We want the strain along [010] under uniaxial stress at which the transverse strain of BiBr3 (P2_1/c) reaches 0.378 %, within 0.040 %. vdW-DF2 calculations in SIESTA answer this. We restrict the search to the settings we can compute, which are -1, -0.5, +0.5 and +1 %.

We start at +1 %. The result is −0.351 %. Our current result is too low. Because a crystal that is stretched in one direction usually shrinks across it, we choose −0.5 % next. That run gives 0.175 %. Fit a straight line to the last two points. It predicts the target at about −1.08 %. At −1 %, the nearest setting, we obtain 0.356 %. That is close enough to 0.378 %, and we stop here after three runs.